Which of the crystals with the Heusler structure meets a target minimum optical phonon frequency?

Which of 12 crystals with the Heusler structure has a minimum optical phonon frequency of 90.35 cm⁻¹, within 3.00 cm⁻¹? To answer this, the minimum optical phonon frequency is calculated candidate by candidate at the PET-OMAD-S level using UPET. The mean nearest-neighbour distance of each candidate, known from earlier calculations, is listed below.

| candidate | mean nearest-neighbour distance (Å) |
|---|---|
| TaCuRu2 | 2.6261 |
| VGaNi2 | 2.4781 |
| LiIn2Rh | 2.7815 |
| LiCd2Pt | 2.7904 |
| LiGa2Rh | 2.5912 |
| ZrZnCu2 | 2.6513 |
| LiPd2Ge | 2.5893 |
| LiAl2Rh | 2.5881 |
| Sc2GaPt | 2.8445 |
| ZrAlCu2 | 2.6715 |
| Mg2ZnAg | 2.8275 |
| TiZnAg2 | 2.7315 |

Previous results for crystals with the Heusler structure reveal an inverse correlation: those with a larger mean nearest-neighbour distance mostly exhibit a lower minimum optical phonon frequency. This informs the order of evaluation.

We begin with ZrAlCu2, for which the minimum optical phonon frequency is 128.54 cm⁻¹. With the value too high, a larger mean nearest-neighbour distance is sought, and LiCd2Pt (2.7904 Å) is selected. It returns 124.19 cm⁻¹. Since the result lies above the target, the next candidate should have a larger mean nearest-neighbour distance. The choice is Sc2GaPt (2.8445 Å), giving 61.72 cm⁻¹. The last two results, joined by a straight line, point to a mean nearest-neighbour distance of about 2.8197 Å. Among the candidates left, Mg2ZnAg is nearest, with 2.8275 Å, and gives 92.41 cm⁻¹. As this matches the target within the tolerance, the crystal sought has been found and the search terminates.